## Target Fermi velocity of Al3Co (P4/mmm) and the corresponding biaxial strain in the (001) plane

The task is to find the biaxial strain in the (001) plane at which the Fermi velocity of Al3Co (P4/mmm) reaches 5.736 ×10⁵ m/s, to within 0.030 ×10⁵ m/s. Calculations with r2SCAN in VASP 6.6.1 are used to answer it. Only the settings 0, +0.8, +1.6 and +2.4 % are available for calculation.

A first calculation at 0 % yields 6.208 ×10⁵ m/s. Because the first setting was at the edge of the range and its value was too high, the remaining settings all lie in one direction. +1.6 % follows and returns 5.752 ×10⁵ m/s. This meets the target of 5.736 ×10⁵ m/s within tolerance. The search is complete after two runs.